Candidates for a target volume per atom among crystals that contain aluminium

Objective: identify which of 14 crystals that contain aluminium has a volume per atom of 14.59 Å³, within 0.50 Å³. The volume per atom is calculated with PBEsol in VASP, one candidate at a time. The mean atomic mass of each candidate is already known and is listed below.

| candidate | structure | mean atomic mass (u) |
|---|---|---|
| ScAlH6 | R-3m | 9.75 |
| Al2O3 | R3m | 20.39 |
| Al2SbP3 | R-3m | 44.77 |
| GaAl3N4 | P4/mmm | 25.84 |
| Al3Ni2 | P-3m1 | 39.67 |
| Al2Pt | antifluorite | 83.01 |
| Cr2AlC | P6_3/mmc | 35.75 |
| YbAl3 | Cu3Au type | 63.50 |
| LaAl2Ru2Si | P4/mmm | 70.52 |
| Ga3AlN4 | P1 | 36.52 |
| Sc3Al | P6_3/mmc | 40.46 |
| ScAl2 | cubic Laves | 32.97 |
| ScAl3N4 | Cmc2_1 | 22.74 |
| La2MgAl3 | R-3m | 63.85 |

Guide for crystals that contain aluminium: a higher mean atomic mass mostly means a larger volume per atom, according to earlier results.

La2MgAl3 is calculated first. Its volume per atom is 22.81 Å³. The last value is too high. Moving to a lower mean atomic mass, the next candidate is GaAl3N4, with 25.84 u. It gives 8.57 Å³. A straight line through the last two results places the target at a mean atomic mass of about 41.91 u. Of the remaining candidates, Sc3Al is nearest, at 40.46 u, and gives 20.96 Å³. From a straight line through the two latest results, the target corresponds to a mean atomic mass of about 32.94 u. The next candidate is ScAl2, at 32.97 u, with a result of 17.90 Å³. The mean atomic mass window set by the results and the search rule, 25.84 u to 32.97 u, contains no untried candidate, so the search ends without a match. The closest result was for ScAl2, which gave 17.90 Å³.